Calculations with PET-MAD-S 1.6 in UPET were run on one candidate at a time to find which of 13 crystals of space group P3m1 had a longitudinal speed of sound of 5.8 km/s, within 0.2 km/s. Values of mean nearest-neighbour distance for each candidate, taken from earlier calculations, were as follows.

| candidate | mean nearest-neighbour distance (Å) |
|---|---|
| CdHgS2 | 2.5542 |
| TaV2CN2 | 2.1055 |
| K3NaAu8 | 2.9864 |
| GaB2SbAs2 | 2.1463 |
| HfWC | 2.1848 |
| VW2CN2 | 2.1407 |
| Al2Ga4As3N3 | 2.0916 |
| CsRbHfF6 | 2.2273 |
| Ga3As2N | 2.2036 |
| AlGaInSb3 | 2.6936 |
| MgBeCd2Te4 | 2.6778 |
| AgPdSnSb | 2.7462 |
| Y3Sc2InN6 | 2.3508 |

For crystals of space group P3m1, earlier results indicated that longitudinal speed of sound mostly fell as mean nearest-neighbour distance rose, with a larger mean nearest-neighbour distance giving a lower longitudinal speed of sound. Candidates were chosen accordingly. The first candidate was MgBeCd2Te4, with a longitudinal speed of sound of 3.4 km/s. The result was below the target, so the next candidate had a smaller mean nearest-neighbour distance. This was CsRbHfF6 (2.2273 Å), which gave 3.0 km/s. With CsRbHfF6, the value went the wrong way despite the rule of thumb, so mean nearest-neighbour distance was not the only factor. The search was continued. Being too low, the value called for a crystal with a smaller mean nearest-neighbour distance. Al2Ga4As3N3, at 2.0916 Å, was chosen and gave 5.9 km/s. Its result lay close enough to the target of 5.8 km/s, so this was the crystal that was looked for.